Which of these 8 crystals that contain chlorine has a bulk modulus of 26 GPa, within 1 GPa? We calculate the bulk modulus for one candidate at a time, using PBEsol+D3 in SIESTA 5.4.2. Earlier calculations give us the mean nearest-neighbour distance of every candidate, listed here:

```
candidate           mean nearest-neighbour distance (Å)
Rb3BrCl2 (P-3m1)                                  3.310
Rb4HCl3 (P4/mmm)                                  3.154
MgCl2 (CdI2 type)                                 2.507
CsKAgSbCl6 (F-43m)                                2.810
NaClO3 (P2_1/m)                                   1.698
Ca2AsCl (R-3m)                                    2.884
AgBiPCl (R3m)                                     2.714
Rb4ClF3 (Pm-3m)                                   2.961
```

For crystals that contain chlorine, a larger mean nearest-neighbour distance mostly goes with a lower bulk modulus, as earlier results show. That helps us decide which candidate to try. The first candidate is Rb4HCl3, which gives 16 GPa. To bring the value up, we go to a crystal with a smaller mean nearest-neighbour distance: Ca2AsCl, at 2.884 Å. This gives 39 GPa. With a straight line through the last two results, the target should be at a mean nearest-neighbour distance of about 3.037 Å. Nearest to that among the rest is Rb4ClF3, at 2.961 Å, which gives 26 GPa. This crystal matches the target of 26 GPa, so we are done after three runs.